## How the biaxial strain in the (0001) plane was adjusted to set the mean nearest-neighbour distance of MnSbO3 (R3m)

In this example we wanted to know at which biaxial strain in the (0001) plane the mean nearest-neighbour distance of MnSbO3 (R3m) reached 2.0065 Å, within 0.0020 Å. We answered this with MACE-MPA-0 calculations in MACE. We could only run calculations at -3, -2, -1 and 0 %, so we limited the search to these settings.

Our first run was at −2 %. It gave 1.9960 Å. At this point the value was too low. We knew that stretching a crystal usually moves its atoms apart, so we chose −1 % as the next setting, on the side that this pointed to. It gave 2.0038 Å. The direction was right and the step too small. A run further on, at 0 %, gave 2.0115 Å. No available setting gave a value within the tolerance. The target of 2.0065 Å was between the results for −1 % and 0 %, and since these two were neighbours, there was nothing left to test between them. We recorded −1 % as the closest, with 2.0038 Å, and noted that a straight line between the two results crossed the target at about −0.6 %.